### Finding the biaxial strain in the (0001) plane that gives ZnCdTe2 (P3m1) a target in-plane stress

For ZnCdTe2 (P3m1), the in-plane stress should come to -0.4 GPa, within 0.1 GPa. Calculations with PBE in VASP determine the biaxial strain in the (0001) plane needed. Calculations are available only at the following settings: -1, -0.5, +0.5 and +1 %.

A first calculation at +0.5 % yields 0.4 GPa.

The value so far is too high. Since more stretching needs more tensile stress, the next run moves to -0.5 %, which gives -0.4 GPa.

That falls within the tolerance, which ends the search. It took two runs in total.